## Search over strain along [110] under uniaxial stress for a target volume per atom of Si (diamond)

Wanted is the strain along [110] under uniaxial stress at which the volume per atom of Si (diamond) comes to 20.756 Å³, give or take 0.030 Å³. The answer comes from calculations with PET-OMat-S in UPET. Runs are possible only at 0, +1.5, +3 and +4.5 %.

A first calculation at 0 % yields 20.418 Å³. So far the value is too low. It is known that stretching a crystal usually gives it more volume. This points to +1.5 % as the next setting. The result is 20.593 Å³.

The linear estimate from the last two runs is about +2.9 %. The next run uses the nearest available setting, +3 %, and gives 20.762 Å³. This is within the tolerance. The search ends.